**Finding the pressure that gives AlInO3 (P6_3/mmc) the minimum direct gap we want**

For AlInO3 (P6_3/mmc), we look for the pressure that brings the minimum direct gap to 2.58 eV, within 0.02 eV. Each run uses PBE in FLEUR MaX-R8.1. The settings we can actually compute are 0, 3, 6 and 9 GPa, and that is the full list.

Our first try is at 0 GPa, and it comes out at 2.46 eV. Starting at an end of the range, we get a value that is too low. That leaves one direction to search in. 3 GPa comes next and gives 2.58 eV. That falls inside the tolerance around the target, and we are done after two runs.